Using the unnamed code with HISS, several runs were made to find the biaxial strain in the (001) plane at which V2WO6 (P4_2/mnm) has a mean nearest-neighbour distance of 1.910 Å, allowing a difference of 0.001 Å. Calculations can only be carried out at the following settings: -2.4, -1.6, -0.8 and 0 %.

The first run, at 0 %, gives 1.919 Å. At this stage the value is too high. Since stretching a crystal usually moves its atoms apart, the search moved to -0.8 %, and the calculation there gave 1.912 Å. The result is closer but still short of the target, so the next run is at -1.6 %, further in the same direction. It gives 1.906 Å. The search ends without a match. The results for -1.6 % and -0.8 % bracket the target of 1.910 Å, but both are outside the tolerance, and there is no setting between them. The nearest result is 1.912 Å, from -0.8 %. Drawing a straight line between the two results gives an estimate of about -1.07 % for the target.